The aim is to find which of 12 films with (10-10) faces that contain oxygen has a band gap of 1.461 eV, to within 0.090 eV. The band gap is calculated with r2SCAN in the unnamed plane-wave code, one candidate at a time.

The table below gives the mean nearest-neighbour distance of each candidate, taken from earlier calculations.

| candidate | crystal structure | film | mean nearest-neighbour distance (Å) |
|---|---|---|---|
| AlInCu2O4(10-10) | P-3m1 | 10.6 Å | 1.883 |
| NaCr2Ag3O4(10-10) | – | 10 Å, Na at the surface | 2.035 |
| MgZn2Cd3O6(10-10) | P31m | 10.1 Å | 1.984 |
| Ti2O(10-10) | CdI2 type | 7.7 Å | 2.061 |
| MgCdO2(10-10) | R-3m | 3.6 Å | 2.076 |
| SrNiO3(10-10) | P6_3mc | 4.6 Å | 1.992 |
| AlInO3(10-10) | P6_3/mmc | 5.6 Å | 1.888 |
| Cr2Ag3AuO4(10-10) | – | 10 Å, Au at the surface | 2.039 |
| Ti3S2O(10-10) | – | 8 Å, O at the surface | 2.291 |
| MgZn3Cd2O6(10-10) | P31m | 10.2 Å | 1.963 |
| K2Ge2Pb2O7(10-10) | P-3 | 15.0 Å | 1.962 |
| Cr2CuAg3O4(10-10) | – | 10 Å, Cu at the surface | 2.013 |

The choice is guided by earlier results for films with (10-10) faces that contain oxygen: within that group, those with a larger mean nearest-neighbour distance mostly show a smaller band gap.

First, MgCdO2(10-10) is calculated, giving a band gap of 0.761 eV.

Since the result falls short of the target, SrNiO3(10-10) is chosen next for its smaller mean nearest-neighbour distance of 1.992 Å. Its value is 1.516 eV.

This is the crystal sought, as its value is close enough to 1.461 eV.